The workflow varies the pressure for ZrTa2N3 (C2/m). It stops when the calculated mean nearest-neighbour distance is within 0.001 Å of 2.194 Å. All runs use PBE in VASP. The available settings are limited to 0, 2.5, 5 and 10 GPa.

The search starts at 10 GPa. The result is 2.184 Å. The current value is too low. It is known that pressure usually brings the atoms closer together. The search therefore moves to 2.5 GPa, which gives 2.198 Å. A linear estimate from the last two runs puts the target near 4.6 GPa. The closest setting that can be used is 5 GPa. It gives 2.193 Å. The result is close enough to the target. The search finishes after three runs.

The table below lists all runs described above, in the order in which they were made.

| pressure (GPa) | mean nearest-neighbour distance (Å) |
|---|---|
| 10 | 2.184 |
| 2.5 | 2.198 |
| 5 | 2.193 |